I want the pressure at which WSnO5 (Cc) has a volume per atom of 11.60 Å³, to within 0.03 Å³. The runs are PBEsol calculations in VASP. Runs are possible at 0, 2, 4 and 6 GPa only, so I have to work with those points.

Starting point: 0 GPa, giving 12.04 Å³. Pressure lowers the volume per atom. With the current value too high, that points me to 4 GPa, and the run there gives 11.62 Å³. That is inside the tolerance, and I need no further runs.